Pressure as a control on the lattice parameter a of SnSiO4 (P2_1/c)

This section traces a search for the pressure at which the lattice parameter a of SnSiO4 (P2_1/c) equals 5.265 Å, within 0.004 Å, based on PBEsol calculations performed in VASP. It should be kept in mind that the calculations were restricted to 0, 2, 4 and 8 GPa.

At 0 GPa, the initial run returns 5.277 Å.

The current value is too high, and the physics offers a clear guide here: pressure usually shortens the lattice parameters. Following this, the search turns to 2 GPa, where the value is 5.258 Å.

The search ends without a suitable setting. The target, 5.265 Å, falls between the results for 0 GPa and 2 GPa, two adjacent settings, and neither lies within the tolerance. The nearer result is that of 2 GPa, at 5.258 Å. Interpolating linearly between them suggests the target would be reached near 1.3 GPa.